The question is at which biaxial strain in the (001) plane the density of TiTaCo3Ru3 (P4mm) reaches 11.674 g/cm³, within 0.010 g/cm³. I answered it with r2SCAN calculations in VASP 6.6.1. Only the following settings are available for the runs: -3, -2, -1 and 0 %.

At 0 % the result is 11.390 g/cm³. The value so far is too low. Since stretching a crystal usually lowers its density, the next setting to try is -1 %, and that gives 11.483 g/cm³. The linear estimate through the last two runs is about -3.1 %. Running the nearest setting, -3 %, gives 11.673 g/cm³. This is within tolerance. The answer is -3 %, giving 11.673 g/cm³, found after three runs.